**A screen of crystals of three elements for a chosen c-axis Drude plasma energy**

To find a crystal among 11 crystals of three elements with a c-axis Drude plasma energy of 4.1 eV to within 0.2 eV, sequential PBEsol calculations were carried out in the unnamed code. Prior calculations supplied the Fermi velocity for the candidates, which is tabulated as follows.

| candidate | structure | mean Fermi velocity (×10⁵ m/s) |
|---|---|---|
| AlNi2Cu | P4/mmm | 4.478 |
| TaNbMo | I4mm | 5.282 |
| PdSiGe | I-4m2 | 7.407 |
| AgPt2Ru | P3m1 | 3.245 |
| Mo2AsN | P-6m2 | 4.536 |
| Ti2AlRu | P3m1 | 2.647 |
| ZrTaGe2 | R-3m | 4.515 |
| Cu2AgSb | P-6m2 | 8.488 |
| TiAgRu2 | I-4m2 | 2.586 |
| TiAlIr | I4mm | 2.374 |
| TiTaMo2 | P4mm | 4.527 |

Previous results on crystals of three elements showed the Fermi velocity and the c-axis Drude plasma energy mostly rising together, those with a higher Fermi velocity having a higher c-axis Drude plasma energy. This guided the search.

1. The calculation for Mo2AsN, the first candidate, yielded 6.3 eV.
2. The result exceeded the target, so a candidate with a lower Fermi velocity was calculated next. For TiAlIr, with 2.374 ×10⁵ m/s, the result was 3.8 eV.
3. From a straight line through the two latest results, the target was expected near a Fermi velocity of 2.633 ×10⁵ m/s. We therefore calculated Ti2AlRu, with 2.647 ×10⁵ m/s, and obtained 2.3 eV.
4. Against the expected tendency, Ti2AlRu gave a value further from the target. The Fermi velocity was therefore not the only factor, and the search went on. As the result was too low, TiTaMo2 followed, with a higher Fermi velocity of 4.527 ×10⁵ m/s. It gave 6.0 eV.
5. The last two results, joined by a straight line, pointed to a Fermi velocity of about 3.562 ×10⁵ m/s. Among those left, AgPt2Ru was closest at 3.245 ×10⁵ m/s, and it gave 4.1 eV.

This crystal was therefore identified as the one sought, and the search ended after five runs.